**Finding a crystal with a set density of states near the Fermi level among films that contain magnesium**

One of 9 films that contain magnesium is wanted whose density of states near the Fermi level is 0.16 states/eV per atom within 0.02 states/eV per atom. The density of states near the Fermi level comes from PBE runs in VASP 6.6.1, one crystal per run.

Previous calculations provide the mean nearest-neighbour distance for each candidate, shown in the table.

\begin{tabular}{lrrr}
\hline
candidate & crystal structure & film & mean nearest-neighbour distance (Å) \\
\hline
MgAgSb(100) & P4/nmm & 6.7 Å & 2.76 \\
Mg2CuAgAs2(001) & P-4m2 & 19.9 Å & 2.72 \\
MgPtSb(110) & half-Heusler & 11.2 Å & 2.68 \\
Mg2Ag5(001) & C2/m & 6.6 Å & 2.84 \\
Mg2Zn(10-10) & P-62m & 18.5 Å & 2.86 \\
MgPd(110) & CsCl type & 4.5 Å & 2.71 \\
Li3Mg2(100) & C2/m & 7.2 Å & 2.86 \\
SrMg(110) & CsCl type & 17.8 Å & 3.54 \\
Mg5Cd(010) & C2/m & 4.8 Å & 3.05 \\
\hline
\end{tabular}

Earlier results for films that contain magnesium show that those with a larger mean nearest-neighbour distance mostly have a higher density of states near the Fermi level. This guides the choice of candidates.

Mg2CuAgAs2(001) comes first and gives 0.08 states/eV per atom. Since that is too low, MgAgSb(100), with a larger mean nearest-neighbour distance of 2.76 Å, is next. Result: 0.17 states/eV per atom. This crystal matches the target value 0.16 states/eV per atom, so the search stops after two runs.